This search asks which of 11 crystals that contain boron has a formation energy of 0.1502 eV/atom to within 0.0200 eV/atom. Candidates are calculated one by one with PBE+D3(BJ), using VASP.

Earlier calculations give the mean nearest-neighbour distance for every candidate, as listed here.

| candidate | structure | mean nearest-neighbour distance (Å) |
|---|---|---|
| Al4B4Sb3AsN4 | P-6m2 | 1.9492 |
| In2B4As3P3 | Amm2 | 2.0574 |
| ScAl2BN4 | Cm | 1.7643 |
| Ga2B4P3N3 | Amm2 | 1.6650 |
| InB2As3 | P-3m1 | 2.1330 |
| Al2B4SbN5 | Amm2 | 1.5245 |
| InB2As3 | P-6m2 | 2.1723 |
| ScB2As3 | P-3m1 | 2.2063 |
| InB7P8 | P-6m2 | 1.8980 |
| B2SbAs3 | P-6m2 | 2.2006 |
| AlB2As3 | Amm2 | 2.0648 |

For crystals that contain boron, earlier results suggest that the mean nearest-neighbour distance and the formation energy tend to rise together. That helps in choosing which candidate to try.

1. The search begins with AlB2As3. Its calculated formation energy is 0.6037 eV/atom.
2. We need a lower value, so we choose InB7P8 with its smaller mean nearest-neighbour distance of 1.8980 Å. It gives 0.2768 eV/atom.
3. A linear estimate from the last two results places the target near a mean nearest-neighbour distance of 1.8334 Å. The closest remaining candidate is ScAl2BN4, with 1.7643 Å. It gives −1.2633 eV/atom.

We did not find the crystal we were looking for. The results and the guiding rule narrow the mean nearest-neighbour distance down to the range from 1.7643 Å to 1.8980 Å, yet no untried candidate on our list sits inside it. Of everything computed, InB7P8's value of 0.2768 eV/atom came closest.